This search looked for the share of Te replaced by Se at which ZnTe (zinc blende) had a density of 5.341 g/cm³, within 0.020 g/cm³. All runs used SevenNet-0 in SevenNet 0.13.0. Calculations were possible only at 0, 25, 50, 75 and 100 %, so the search was restricted to these settings.

The search began with a run at 50 % and a result of 5.275 g/cm³. This came out too low, but one run alone did not show the direction, so a second run followed at 25 %, giving 5.346 g/cm³. This met the requirement, and no further runs were made.